A strain normal to the plane of 2.54 %, within 0.30 %, is targeted for In2AsP (P-4m2) by varying the biaxial strain in the (001) plane. All runs were made in the unnamed plane-wave code with r2SCAN. Only a fixed set of settings can be used for the runs, namely -2.4, -1.2, +1.2 and +2.4 %.

Starting at -1.2 %, the result is 1.29 %. The value so far is too low. Since a crystal that is stretched in a plane usually gets thinner across it, the next run uses -2.4 %, which gives 2.56 %. The result is close enough to the target of 2.54 %, and two runs were needed in total.